## Finding the biaxial strain in the (001) plane at which ZrTiO4 (Cmmm) reaches a target mean nearest-neighbour distance

Target: a mean nearest-neighbour distance of 1.9811 Å ± 0.0007 Å for ZrTiO4 (Cmmm). Runs with PBEsol in VASP 6.6.1 vary the biaxial strain in the (001) plane until the target is met. Runs are possible only at -0.5, 0, +0.5 and +1 %.

We start at 0 % and get 1.9859 Å. The value so far is too high. Since stretching a crystal usually moves its atoms apart, the next run uses -0.5 %. It gives 1.9811 Å. With this result inside the tolerance, the search ends. It takes two runs in all.